### Search over thickness of a film with (11-20) faces for a set minimum direct gap of Zn4SeS3 (P3m1)

Target: a minimum direct gap of 2.657 eV for Zn4SeS3 (P3m1), within 0.040 eV. To get there, the thickness of a film with (11-20) faces is changed and each run is calculated in the unnamed code with PBEsol. We can set up runs at 3.8, 5.7, 7.7 and 9.6 Å and at no other setting.

The first setting tried is 3.8 Å, which gives 3.049 eV. Too high on the first run, which already used an extreme setting. The remaining choices all lie on one side. Trying 7.7 Å: 2.537 eV. Since the target falls between 3.8 Å and 7.7 Å, the next run is at 5.7 Å, between them: 2.660 eV. Close enough to 2.657 eV. Stopped after three runs.

All runs described above are listed below in the order they were made.

| thickness (Å) | minimum direct gap (eV) |
|---|---|
| 3.8 | 3.049 |
| 7.7 | 2.537 |
| 5.7 | 2.660 |